We want the strain along [0001] under uniaxial stress at which Al5GaN6 (P3m1) has a minimum direct gap of 3.53 eV. A deviation of up to 0.02 eV is acceptable. The calculations use PBEsol in VASP. Only the settings -2.4, -1.2, 0, +1.2 and +2.4 % are open to us.

We begin at 0 %. The result is 3.42 eV. We are below the target. To learn the direction, a second run is needed. At +2.4 % it gives 3.17 eV. Draw a straight line through the last two results. It meets the target near -1.1 %. We run the nearest setting, -1.2 %, and get 3.53 eV. The result is close enough to 3.53 eV. The search is complete after three runs.

Below, each run appears once, in the order in which it was made.

```
strain (%)  minimum direct gap (eV)
0                              3.42
2.4                            3.17
-1.2                           3.53
```